Finding the pressure at which HgPbS2 (R3m) reaches a target mean nearest-neighbour distance

To answer at which pressure the mean nearest-neighbour distance of HgPbS2 (R3m) reaches 2.751 Å within 0.003 Å, runs with PBE+D3(BJ) in ABINIT are carried out. Within this work, runs are possible at 0, 1.5, 3, 4.5 and 6 GPa and at no other settings.

The first run, at 0 GPa, gives 2.806 Å. It is known that pressure usually brings the atoms closer together. With the present value too high, the next run therefore uses 1.5 GPa, which yields 2.786 Å.

From a straight line through the last two points, about 4.1 GPa should reach the target. Running at the nearest setting, 4.5 GPa, gives 2.751 Å. Since this result is close enough to the target of 2.751 Å, the search ends.